### Determination of the biaxial strain in the (0001) plane required for a target band gap in Ga4Se3S (P3m1)

Calculations at the PBE+D3(BJ) level with GPAW with local orbitals were used to find the biaxial strain in the (0001) plane for which the band gap of Ga4Se3S (P3m1) equals 1.193 eV to within 0.030 eV. No runs are possible at settings other than -3.6, -2.4, -1.2 and 0 %.

The first calculation, performed at 0 %, yielded 0.899 eV.
The first run was performed at an end of the range of settings and fell short of the target. The remaining candidates therefore lay on one side only, and the calculation was repeated with −1.2 %, giving 1.181 eV.
The target of 1.193 eV is thus met within the tolerance, and the search was concluded after two runs.